Which of the films that contain indium has the band gap we want

Which of 13 films that contain indium has a band gap of 1.07 eV, to within 0.08 eV? To find out, the band gap is calculated for one candidate at a time with PBEsol in the unnamed plane-wave code. Earlier calculations already give the mean nearest-neighbour distance of each candidate, as the table below shows.

```
candidate           crystal structure    film  mean nearest-neighbour distance (Å)
EuIn2Bi2(10-10)                 P-3m1   4.6 Å                               3.0492
AlGaInP3(11-20)                  P3m1   4.0 Å                               2.3260
Al2InAsP2(11-20)                 P3m1   8.0 Å                               2.3862
InCuSe2(11-20)                    R3m   6.1 Å                               2.4115
ScAl2InO6(010)                 P2_1/c   7.7 Å                               1.8052
Al2GaIn2As5(11-20)                R3m   8.3 Å                               2.4910
AlGa2In2As5(11-20)                R3m   8.3 Å                               2.4753
YScInN3(110)                     I4mm   7.0 Å                               2.2344
In2O3(10-11)                     R-3c   9.1 Å                               2.0658
Sc4AlInN6(010)                   C2/m  14.0 Å                               2.1064
InAs(110)                 zinc blende  12.9 Å                               2.6205
InAuSn(0001)                     R-3m  22.9 Å                               2.8391
InAu3BiSb(010)                 P2_1/m   4.1 Å                               2.7332
```

Previous results for films that contain indium suggest a useful rule: where the mean nearest-neighbour distance is larger, the band gap is mostly smaller. The search makes use of this. The search opens with Al2InAsP2(11-20), and the result is 1.27 eV. That is too high, so the next candidate should have a larger mean nearest-neighbour distance: AlGa2In2As5(11-20), with 2.4753 Å. It gives 1.04 eV. With that result, the search has found its crystal, after two runs.